**Target formation energy: candidates among crystals that contain cobalt**

Using VASP with PBEsol, we calculate the formation energy of 16 crystals that contain cobalt one by one until one comes to -0.48 eV/atom, within 0.06 eV/atom.

Known values of the mean nearest-neighbour distance, from earlier calculations, are as follows:

\begin{tabular}{lr}
\hline
candidate & mean nearest-neighbour distance (Å) \\
\hline
NaCoO2 (R3m) & 2.0188 \\
AlCoO3 (R-3) & 1.8632 \\
Co3Ir3W2 (Amm2) & 2.5639 \\
CoNiPdPt (P2/m) & 2.5932 \\
Co3Pd2MoSi3 (Amm2) & 2.3291 \\
CoIrSi2 (Pmn2\_1) & 2.3129 \\
CoPd3Si8 (Pmmm) & 2.3772 \\
CoNi2Pt3Si3 (I-4m2) & 2.3967 \\
ZnCoTe2 (P4/mmm) & 2.7116 \\
Ta2Co9Mo (R-3m) & 2.4525 \\
CoIrGe (P6\_3/mmc) & 2.4477 \\
La2GaCo2As (Imm2) & 2.5726 \\
MnAlCoCu (P4mm) & 2.4792 \\
CoNiPt (Imm2) & 2.5320 \\
FeCoB2 (P2\_1/m) & 1.9497 \\
FeCo8Ni (P3m1) & 2.4297 \\
\hline
\end{tabular}

Among crystals that contain cobalt, a larger mean nearest-neighbour distance has mostly gone with a higher formation energy in earlier results, and the search uses this as a guide. The first result, for CoPd3Si8, is -0.37 eV/atom. This is too high, so the next candidate has a smaller mean nearest-neighbour distance: Co3Pd2MoSi3, with 2.3291 Å. It gives -0.52 eV/atom. This crystal falls within the tolerance and is therefore the match. The search took two runs.